One by one, 14 crystals of space group F222 are calculated with PBEsol in SIESTA 5.4.2, with the goal of finding a density of 6.40 g/cm³ within 0.10 g/cm³.

The following table gives the mean atomic mass, already available for all candidates.

| candidate | mean atomic mass (u) |
|---|---|
| ZrTiSi4 | 41.91 |
| ScNbGa4 | 69.46 |
| ZrNiSi2Ge2 | 58.56 |
| ZrTiSi2Ge2 | 56.75 |
| VNiSi2Ge2 | 51.84 |
| ScVGe4 | 64.40 |
| ScNbSn4 | 102.12 |
| ScNbGe4 | 71.40 |
| ScNbSi4 | 41.70 |
| HfNiSi2Ge2 | 73.10 |
| TiNbGe4 | 71.88 |
| LuVGe4 | 86.07 |
| ZrVGe4 | 72.11 |
| TiTaSi4 | 56.86 |

Within crystals of space group F222, earlier results link a higher mean atomic mass to a higher density in most cases, which offers a guide for the search.

The search starts with LuVGe4, whose density is found to be 8.52 g/cm³. As the value is too high, the next candidate should have a lower mean atomic mass. For ZrTiSi2Ge2, with 56.75 u, the calculation gives 5.89 g/cm³. Drawing a straight line through the two most recent results, the target corresponds to a mean atomic mass of roughly 62.44 u. Of the candidates left, ScVGe4 (64.40 u) is nearest, and its result is 6.67 g/cm³. A linear estimate from the last two results suggests a mean atomic mass near 61.75 u. The closest remaining candidate is ZrNiSi2Ge2, with 58.56 u, which yields 6.34 g/cm³. This crystal is therefore the one being looked for, and the search stops.